## Finding the biaxial strain in the (0001) plane that gives NbWTe2Se2 (P3m1) a chosen volume per atom

The question here is at which biaxial strain in the (0001) plane the volume per atom of NbWTe2Se2 (P3m1) reaches 24.2 Å³, within 0.1 Å³. We answer it with calculations using rev-vdW-DF2 in VASP. Calculations are available only at the following settings: -1.6, -0.8, 0, +0.8 and +1.6 %.

At 0 %, the first run gives 23.6 Å³. The value so far is too low. Since stretching a crystal usually gives it more volume, the next run moves to +0.8 %, which gives 23.9 Å³.

The last two runs, joined by a straight line, point to about +1.60 %. The nearest available setting is +1.6 %. It gives 24.2 Å³. The result lies within the tolerance, and no further runs are needed.